A screen of crystals that contain bismuth for a chosen density

The task is to find, among 15 crystals that contain bismuth, a crystal with a density of 6.043 g/cm³, within 0.200 g/cm³. Each candidate is calculated in turn with LDA in VASP. For every candidate, the mean atomic mass is already known and listed here.

```
candidate   structure  mean atomic mass (u)
LiTi2BiO6          R3                    41
BaSn2Bi2        P-3m1                   159
Bi4Te3S3         P2/m                   131
MnBiO4           Cmcm                    55
BiP6             C2/m                    56
AlNi2Bi        Pmn2_1                    88
CdBi2          I4/mmm                   177
Li2Bi2Se3S       Imm2                    88
NaBiSeS        I4_1md                    86
InBiTeO2         I4mm                    97
AgBiO2         P2_1/m                    87
K2LiBiCl6      P4/mmm                    51
Ag2Bi2Se3S       Imm2                   113
Y3ScPt4Bi4      P-43m                   161
TaPb2BiO6        I4/m                    90
```

For crystals that contain bismuth, earlier results suggest a simple guide: a higher mean atomic mass usually comes with a higher density.

We start with BaSn2Bi2, whose density comes out as 7.562 g/cm³.

Too high. We move to Bi4Te3S3, whose mean atomic mass is lower at 131 u, and get 7.592 g/cm³.

This time the rule of thumb fails: Bi4Te3S3 takes us further from the target, which shows that the mean atomic mass alone does not decide the outcome. We continue. Since the result is above the target, we pick a crystal with a lower mean atomic mass, namely InBiTeO2 (97 u). It gives 8.773 g/cm³.

The rule of thumb does not hold for InBiTeO2, whose result moved away from the target. Other factors besides the mean atomic mass matter, so we carry on. We need to come down, so we try a lower mean atomic mass: K2LiBiCl6 at 51 u, which gives 3.005 g/cm³.

Linear estimate from the last two results: a mean atomic mass of about 75 u. The nearest remaining candidate is NaBiSeS, with 86 u, and it gives 6.023 g/cm³.

That lies close enough to 6.043 g/cm³, so this is the crystal the search was meant to find.